Among 11 crystals of space group P4_2/mnm, I searched for the one whose density is 4.90 g/cm³, with a tolerance of 0.10 g/cm³. I calculated the density for each candidate in turn using WC in SIESTA. I started from the known mean atomic mass of the candidates, listed below.

| candidate | mean atomic mass (u) |
|---|---|
| HfO2 | 70 |
| NiO | 37 |
| CdO | 64 |
| SnO2 | 50 |
| ZnS | 49 |
| ZnO | 41 |
| CrO2 | 28 |
| VO2 | 28 |
| MgO | 20 |
| ZnSe | 72 |
| MoO2 | 43 |

I chose the next candidate based on earlier results for crystals of space group P4_2/mnm, where a higher mean atomic mass usually comes with a higher density.

I began the search with MoO2 and obtained 6.51 g/cm³.

To bring the result down, I went to CrO2, which has a lower mean atomic mass (28 u). Its result was 4.99 g/cm³.

This crystal is the one I was looking for, so the search ended there.